At which thickness of a film with (110) faces does the electron affinity of CdTe (zinc blende) come to 4.20 eV, within 0.02 eV? This was determined from PBEsol calculations in VASP. The available settings are limited to 6.9, 11.5, 16.1 and 20.6 Å.

A first calculation was made at 11.5 Å, giving 3.95 eV. As the result is too low and the direction is not yet clear from one point, 6.9 Å was tried as well. This gives 3.74 eV.

As the last step moved away from the target, a run at 20.6 Å on the opposite side was made. It yields 4.20 eV. This falls within the tolerance, so the search is complete after three runs.